Among 13 crystals of space group Pmm2, we look for one with a density of 5.2 g/cm³, to within 0.3 g/cm³. Candidates are calculated one after another with MACE-MPA-0 in MACE 0.3.16. The table below lists the mean atomic mass of every candidate, known beforehand.

```
candidate      mean atomic mass (u)
LaScO3                         46.4
FeNi6Pt                        75.4
CuPd5Sn2                      104.1
NiCu2Ag3Sn2                    93.4
Ti2Al6Co2NiCu                  41.5
GaIn3P4                        67.3
Ti3VSi8                        34.9
LaAuBiSb                      166.7
Ca2Zn2SO3                      36.4
ZrTi2VSi8                      38.5
RuWCN                          77.7
Ni2SiGe                        54.5
NbPb2SbO6                      72.5
```

Among crystals of space group Pmm2, a higher mean atomic mass mostly goes with a higher density, as earlier results show. The search uses this to pick candidates.

The first candidate is LaAuBiSb, with a density of 10.0 g/cm³. The result is too high. With a lower mean atomic mass of 104.1 u, CuPd5Sn2 is next and gives 10.7 g/cm³. Against the rule of thumb, CuPd5Sn2 moved the value away from the target. The mean atomic mass alone does not decide the outcome. To bring the value down, ZrTi2VSi8 is calculated (mean atomic mass 38.5 u, lower): 4.4 g/cm³. A straight line through the last two results puts the target at a mean atomic mass of about 46.8 u. Of the remaining candidates, LaScO3 comes nearest, at 46.4 u, and gives 5.1 g/cm³. The match is within the tolerance, so the search over crystals is complete.